Goal: among 11 crystals of the CsCl type, one with a Fermi velocity of 5.8 ×10⁵ m/s, within 0.4 ×10⁵ m/s. The Fermi velocity is calculated per candidate with PBE in the unnamed code. Known values of the mean nearest-neighbour distance from earlier calculations are given for all candidates in the table below.

```
candidate  mean nearest-neighbour distance (Å)
CoCu                                    2.4579
AlIn                                    3.0817
YCu                                     3.0158
GaSn                                    3.1337
PtSi                                    2.6660
TiCo                                    2.5855
MnPd                                    2.7047
TiNi                                    2.6073
MoSb                                    2.8773
CoPd                                    2.6007
InSn                                    3.3074
```

Among crystals of the CsCl type, a larger mean nearest-neighbour distance has mostly gone with a higher Fermi velocity in earlier results. The search uses this to choose candidates.

1. For MoSb, the first candidate, the calculation gives 4.7 ×10⁵ m/s.
2. Since the value is below the target, the next choice is YCu, whose mean nearest-neighbour distance is larger at 3.0158 Å. The result is 5.8 ×10⁵ m/s.

The search ends with this crystal, which meets the target after two runs.